## Locating a wanted effective electron mass among crystals that contain aluminium

The task in this entry is to find, among 10 crystals that contain aluminium, one whose effective electron mass is 0.426 mₑ within 0.010 mₑ. Each candidate is calculated separately with SCAN in GPAW 26.7.0. Before these calculations I relaxed the crystal structures with a different method, PBEsol. I list the minimum direct gap of each candidate as found in earlier calculations.

| candidate | structure | minimum direct gap (eV) |
|---|---|---|
| AlBN2 | R3m | 4.544 |
| Al2GaInO6 | R3 | 3.765 |
| Al2GaBN4 | P3m1 | 3.986 |
| Al2SbAs | P-4m2 | 0.991 |
| Al4Ga2As5P | P3m1 | 1.386 |
| MgAl2C2 | P-3m1 | 3.387 |
| Al3P2N | P3m1 | 0.479 |
| Al2GaAs2P | P3m1 | 1.779 |
| Ga3AlAs4 | I-42m | 1.101 |
| Al3As2P | P3m1 | 2.559 |

In earlier results for crystals that contain aluminium, crystals with a larger minimum direct gap mostly had a larger effective electron mass. I rely on this when picking the next candidate.

For MgAl2C2, the first candidate, the result is 0.362 mₑ.

The value falls short of the target. Next comes Al2GaBN4, with a larger minimum direct gap of 3.986 eV, and it gives 0.325 mₑ.

This goes against the rule: Al2GaBN4 lies further from the target than before. So minimum direct gap alone does not settle the matter, and I continue. Since the result lies below the target, I choose a candidate with a larger minimum direct gap. It is AlBN2 (4.544 eV), and the result is 0.420 mₑ.

So this is the crystal the search was meant to find.